Finding the biaxial strain in the (10-10) plane that gives AuPd (R-3m) a set volume per atom

Find, with r2SCAN+rVV10 in VASP, the biaxial strain in the (10-10) plane that gives AuPd (R-3m) a volume per atom of 16.022 Å³ within 0.010 Å³. Runs are possible only at -1.5, -1, -0.5 and 0 %.

Start at 0 %, which gives 16.049 Å³. The value is too high. Since stretching a crystal usually gives it more volume, the next setting is -0.5 %, which gives 15.983 Å³. No setting meets the tolerance. -0.5 % and 0 % are neighbours whose results bracket 16.022 Å³, and the closer one is 0 % (16.049 Å³). Linear interpolation puts the target near -0.20 %.